**Which of the crystals that contain gallium has the elastic constant C44 we are after**

To find which of 9 crystals that contain gallium reaches an elastic constant C44 of 123.3 GPa (within 3.0 GPa), I calculated candidates one after the other using WC in GPAW. I have listed the mean nearest-neighbour distance for every candidate below, as known from earlier calculations.

| candidate | structure | mean nearest-neighbour distance (Å) |
|---|---|---|
| LaAlGa | P-6m2 | 2.790 |
| GaN | rock salt | 2.124 |
| GaAlSb2 | P-4m2 | 2.653 |
| GaBP2 | P-4m2 | 2.112 |
| GaAs | wurtzite | 2.461 |
| AlGaB2As4 | P-42m | 2.214 |
| GaB3P4 | P-43m | 2.049 |
| Ga5As4P | I-4 | 2.421 |
| GaP | wurtzite | 2.371 |

The guide here was a trend from earlier results for crystals that contain gallium, in which a larger mean nearest-neighbour distance mostly comes with a lower elastic constant C44.

GaAlSb2 came first and gave 38.0 GPa.

The value was below the target. Going to a smaller mean nearest-neighbour distance meant AlGaB2As4, at 2.214 Å, which gave 75.1 GPa.

Since the result was too low, I moved to a crystal with a smaller mean nearest-neighbour distance, GaB3P4 (2.049 Å), and got 123.8 GPa.

That puts it within the tolerance, so I stopped the search with this crystal.